Among 8 silver-doped crystals, we look for a change in volume per atom of 1.73 %, with a tolerance of 0.10 %. The change in volume per atom is calculated with LDA in SIESTA 5.4.2, one crystal after another. The table below lists the distance to the site's neighbours of each candidate, taken from earlier calculations.

| candidate | crystal structure | defect | mean distance to neighbours (Å) |
|---|---|---|---|
| CdCu2SnTe4 | I-42m | Ag-doped, cell of 32 atoms | 2.7099 |
| ZnGaInTe4 | I-4 | Ag-doped, cell of 35 atoms | 2.7322 |
| Mg4GeSnO8 | P3m1 | Ag-doped, cell of 28 atoms | 2.2823 |
| InAs | zinc blende | Ag-doped, cell of 32 atoms | 2.5142 |
| CdHgTeS | R3m | Ag-doped, cell of 28 atoms | 2.6311 |
| Na2MgZnAs2 | P-4m2 | Ag-doped, −2% biaxial strain in the (001) plane, cell of 24 atoms | 2.7955 |
| SrH2 | fluorite | Ag-doped, cell of 48 atoms | 2.6483 |
| Li2CuO2 | Immm | Ag-doped, cell of 25 atoms | 2.1042 |

Among silver-doped crystals, a larger distance to the site's neighbours has in earlier results mostly gone with a smaller change in volume per atom, and we use this to pick the next candidate.

The search begins with Ag-doped InAs. Its calculated change in volume per atom is -1.02 %. The result is below the target. Next is Ag-doped Li2CuO2, with a smaller distance to the site's neighbours of 2.1042 Å, which gives 2.94 %. Linear estimation from the last two results points to a distance to the site's neighbours of about 2.2295 Å. Next is Ag-doped Mg4GeSnO8, closest at 2.2823 Å, giving 2.63 %. To sum up the search: to reach 1.73 %, the wanted crystal would need a distance to the site's neighbours somewhere between 2.2823 Å and 2.5142 Å. This follows from the rule we used and from the results we already have. Among the candidates not yet tried, none has a distance to the site's neighbours in that range, so we end the search here. The best we reached was 2.63 %, for Ag-doped Mg4GeSnO8.